The task is to find a crystal with a mean nearest-neighbour distance of 2.755 Å, within 0.030 Å. There are 9 crystals that contain magnesium to choose from. We calculate them one by one with PBEsol in the unnamed plane-wave code. For each candidate we already know the mean atomic mass:

| candidate | structure | mean atomic mass (u) |
|---|---|---|
| MgHg3O4 | P3m1 | 86 |
| Mg2Cd3Te5 | R3m | 102 |
| Mg2TiSiO6 | R3 | 22 |
| Mg2TeS | Cm | 52 |
| MgSe | wurtzite | 52 |
| Mg2Ge2AsP3 | C2 | 45 |
| MgZnTe2 | P3m1 | 86 |
| Mg2Zn3Te5 | R3m | 88 |
| MgZnGe2O6 | R3 | 33 |

Earlier results for crystals that contain magnesium show a pattern. Those with a higher mean atomic mass mostly have a larger mean nearest-neighbour distance. We use this to choose the next candidate.

1. Our first choice is MgHg3O4. The calculated mean nearest-neighbour distance is 2.099 Å.
2. This lies below the target. So we move to a higher mean atomic mass. Mg2Cd3Te5 has 102 u and gives 2.799 Å.
3. This lies above the target. So we move to a lower mean atomic mass. Mg2Zn3Te5 has 88 u and gives 2.666 Å.

No crystal was found. The wanted mean atomic mass lies between 88 u and 102 u, judging by the results and the rule that guided the search. The untried candidates all fall outside this range. The closest was Mg2Cd3Te5, with 2.799 Å.